### Selecting a crystal from films with (001) faces by its ionisation energy

We search 15 films with (001) faces for a crystal with an ionisation energy of 5.101 eV, accepting deviations up to 0.200 eV. Each candidate is calculated separately with HSE06 in Quantum ESPRESSO. The crystal structures were taken from an earlier relaxation with r2SCAN.

Values of the band gap from earlier calculations are available for all candidates and are listed below.

| candidate | crystal structure | film | band gap (eV) |
|---|---|---|---|
| CsAgCl2(001) | Cmcm | 8.3 Å | 4.14 |
| ZrTiO4(001) | P2_1 | 5.1 Å | 4.16 |
| LiScO2(001) | P4_12_12 | 8.2 Å | 4.58 |
| TiO2(001) | Pbcn | 7.3 Å | 3.64 |
| MgNb2S4(001) | Pnnm | 6.7 Å | 0.55 |
| CaSO4(001) | Cmcm | 14.0 Å | 7.23 |
| CdCl2(001) | Pnnm | 7.8 Å | 4.11 |
| SrS(001) | rock salt | 17.9 Å | 3.50 |
| CaMoO4(001) | I4_1/a | 5.7 Å | 5.12 |
| NaHS(001) | P2_1/m | 11.6 Å | 4.31 |
| CaBr2(001) | rutile | 11.0 Å | 5.24 |
| SiO2(001) | rutile | 9.4 Å | 4.43 |
| CaCl2(001) | Pnnm | 6.2 Å | 5.90 |
| BaO(001) | rock salt | 8.4 Å | 2.94 |
| La3SiI5(001) | P-1 | 9.1 Å | 1.05 |

Earlier results for films with (001) faces show that those with a larger band gap mostly also have a higher ionisation energy, and this guides the choice of the next candidate.

As the first candidate we take La3SiI5(001). Its ionisation energy comes out at 4.285 eV. Because the last result is too low, we move to BaO(001), whose band gap of 2.94 eV is larger. The calculation yields 3.837 eV. Against the expectation, the value for BaO(001) lies further from the target, which shows that the band gap does not determine the outcome by itself. We proceed with the search. To raise the value toward the target, a crystal with a larger band gap is chosen next: NaHS(001), at 4.31 eV, which gives 5.938 eV. By a straight line through the last two results, the target lies near a band gap of 3.76 eV. TiO2(001) comes closest among the rest (3.64 eV) and gives 7.696 eV. With TiO2(001) the value moved in the wrong direction, so the band gap alone does not decide the result. Nevertheless, the search is continued. Because the last result is too high, we move to SrS(001), whose band gap of 3.50 eV is smaller. The calculation yields 5.173 eV. This lies within the tolerance around the target of 5.101 eV, so this crystal is the one sought, found after five runs.